The goal here is to find, among 14 crystals that contain cadmium, one with a volume per atom of 19.24 Å³, within 0.90 Å³. Candidates were calculated one after another with MACE-MPA-0 in MACE. The table below gives the mean atomic mass of each candidate, which is known beforehand.

```
candidate,mean atomic mass (u)
Mg2ZnCdO4 (C2/m),36.30
Zn5Cd2Ni5 (P-3m1),70.43
CaZnCd2O4 (Amm2),49.28
MgZn2CdO4 (I4/mmm),41.43
Cd5Se3S2 (C2/m),86.31
Zn2CdHgSe4 (P3m1),94.96
CdSnSe2 (P-4m2),97.27
CdHg2Te2Se (P3m1),141.29
CaZnCd2O4 (P-42m),49.28
Mg2Cd2HgSe5 (P3m1),86.89
CdCu2GeS4 (Ama2),55.05
CdSeO4 (Cmcm),42.56
Cd2AsCl (R-3m),83.80
K2CdSiSe4 (I-4),66.82
```

Among crystals that contain cadmium, a higher mean atomic mass has mostly gone with a larger volume per atom in earlier results, and the search uses this.

1. First in line is MgZn2CdO4. Its volume per atom is 11.01 Å³.
2. That is too low, so a crystal with a higher mean atomic mass comes next: Zn5Cd2Ni5, with a mean atomic mass of 70.43 u. It gives 14.61 Å³.
3. A linear estimate from the last two results points to a mean atomic mass near 107.73 u. The closest remaining candidate is CdSnSe2, at 97.27 u, which yields 34.35 Å³.
4. Drawing a straight line through the two most recent results gives a mean atomic mass of roughly 76.73 u. Among those left, Cd2AsCl (83.80 u) is nearest, and its result is 25.04 Å³.

The search ends without a crystal to report. Its rule and the results so far say the mean atomic mass should lie between 70.43 u and 83.80 u, yet every candidate left untried falls outside that range. The nearest result was 14.61 Å³, for Zn5Cd2Ni5. The target had been 19.24 Å³, and four runs were made in total.